# Finding the strain along [11-20] under uniaxial stress at which Si3N4 (P6_3/m) reaches a target volume per atom

At what strain along [11-20] under uniaxial stress does Si3N4 (P6_3/m) reach a volume per atom of 10.37 Å³, within 0.01 Å³? Calculations with r2SCAN in the unnamed code can answer that, as follows. Runs can be set up at -2.25, -1.5, -0.75 and 0 %, but not at any setting other than these.

The first calculation is at 0 % and yields 10.40 Å³.

Here it helps to recall that stretching a crystal usually gives it more volume. The value is currently too high, so the next run uses −0.75 % and gives 10.36 Å³.

This result is close enough to 10.37 Å³, and the search ends after two runs.

Interpolated between the calculated points, the setting for exactly 10.37 Å³ is roughly −0.563 %.